The question was which of 11 crystals that contain titanium had a mean nearest-neighbour distance of 1.8742 Å, within 0.0300 Å. The mean nearest-neighbour distance was calculated with AM05 in SIESTA, one candidate at a time.

The mean atomic mass of each candidate was already known and is listed in the following table.

| candidate | structure | mean atomic mass (u) |
|---|---|---|
| TiZn | WC type | 57 |
| TiMoCN | P3m1 | 42 |
| TiN | rock salt | 31 |
| TiAg | P4/nmm | 78 |
| TiInCN | P4/mmm | 47 |
| TiNbCu6 | Pmm2 | 65 |
| TiMo7 | P2/m | 90 |
| ZrHf2TiO8 | Amm2 | 52 |
| TiO2 | P4_2/nmc | 27 |
| LaTiSO2 | P4/mmm | 50 |
| TiTa3N2 | P3m1 | 103 |

Previous results had indicated that, among crystals that contain titanium, a higher mean atomic mass usually meant a larger mean nearest-neighbour distance, and candidates were chosen with this in view.

A first calculation, for TiTa3N2, gave a mean nearest-neighbour distance of 2.1352 Å.

Too high a value led to TiAg, whose mean atomic mass of 78 u was lower. The calculation gave 2.7536 Å.

The calculation for TiAg went against the rule of thumb and led away from the target. Evidently more than the mean atomic mass mattered. The search went on. As the value was above the target, TiO2 was calculated next, having a lower mean atomic mass, 27 u. It gave 1.8908 Å.

This result met the target of 1.8742 Å within the tolerance, so the crystal sought had been identified after three runs.